Biaxial strain in the (010) plane required for a target mean nearest-neighbour distance in SiGe4 (Imma)

Calculations with Tersoff in LAMMPS determine the biaxial strain in the (010) plane at which SiGe4 (Imma) has a mean nearest-neighbour distance of 2.3758 Å, to within 0.0020 Å. Runs are available only at -3, -2, -1 and 0 %.

First run, at -2 %: 2.3917 Å. The value is too high. Since stretching a crystal usually moves its atoms apart, the next setting is -3 %, which gives 2.3767 Å. The result lies within tolerance. Total: two runs.